At which pressure does the lattice parameter a of ZrTi5 (P-6m2) come to 2.8804 Å, within 0.0070 Å? I answered this with calculations using PBEsol in GPAW. Only 0, 5, 10 and 20 GPa can be used as settings.

I started at 0 GPa, which gives 2.9411 Å. The value so far is too high. Since pressure usually shortens the lattice parameters, I moved to 5 GPa, which gave 2.9004 Å.

That moved the result toward the target without reaching it, so the next run was further along, at 20 GPa. It yields 2.8034 Å. A linear estimate from the last two points gives about 8.1 GPa, so I chose the nearest available setting, 10 GPa. This yields 2.8645 Å. I could not find a setting within the tolerance. The target of 2.8804 Å falls between the results for the adjacent settings 5 GPa and 10 GPa. The nearest result is that of 10 GPa, 2.8645 Å. Linear interpolation between the two gives an estimate of about 7.8 GPa for the target.